Which of 10 lead-doped crystals has a substitution energy of 8.04 eV, within 0.30 eV? Candidates are calculated one by one, using PBEsol in GPAW.

Values of distance to the site's neighbours from earlier calculations are available for all candidates and are given here.

```
candidate,crystal structure,defect,mean distance to neighbours (Å)
Al4GaSb2As3,Imm2,"Pb-doped, cell of 30 atoms",2.81
Ga8SbAs7,R3m,"Pb-doped, cell of 48 atoms",2.72
BaF2,fluorite,"Pb-doped, cell of 24 atoms",2.59
ScTaC2,R-3m,"Pb-doped, cell of 28 atoms",2.37
Al5B2As5P2,R3m,"Pb-doped, cell of 42 atoms",2.68
SiSn,P3m1,"Pb-doped, cell of 24 atoms",2.81
GaIn3As4,R3m,"Pb-doped, cell of 32 atoms",2.76
AlGaCl6,–,"Pb-doped, sheet, cell of 32 atoms",2.68
Lu2O3,P-3m1,"Pb-doped, −1.5% biaxial strain in the (0001) plane, cell of 30 atoms",2.42
Cs3Sb2Cl9,P321,"Pb-doped, cell of 28 atoms",2.75
```

Among lead-doped crystals, a larger distance to the site's neighbours has generally gone with a lower substitution energy in earlier results, and the search is steered accordingly.

1. Starting with Pb-doped SiSn, the substitution energy comes out at 0.50 eV.
2. Next comes Pb-doped Lu2O3, chosen for its smaller distance to the site's neighbours of 2.42 Å because the last result was too low, and it yields 7.22 eV.
3. The last two results, joined by a straight line, point to a distance to the site's neighbours of about 2.37 Å. Pb-doped ScTaC2, with 2.37 Å, is the closest remaining candidate and gives 8.09 eV.

This is the crystal sought, and the search ends after three runs.